### On the choice of biaxial strain in the (11-20) plane for a given volume per atom of ZnS (P6_3mc)

Calculations with Stillinger-Weber, performed in LAMMPS 22 Jul 2025, are used to determine the biaxial strain in the (11-20) plane at which the volume per atom of ZnS (P6_3mc) equals 19.631 Å³ to within 0.020 Å³. Within this study, a crystal can be evaluated at -0.8, 0, +0.8 and +1.6 % only.

At 0 %, the initial calculation yields 19.749 Å³. The result up to this point is too high. Given that stretching a crystal usually gives it more volume, the setting -0.8 % is examined next. It gives 19.627 Å³. With this result inside the tolerance, the search is complete after two runs. Exactly 19.631 Å³ would, by interpolation between the runs, correspond to a setting of about -0.774 %.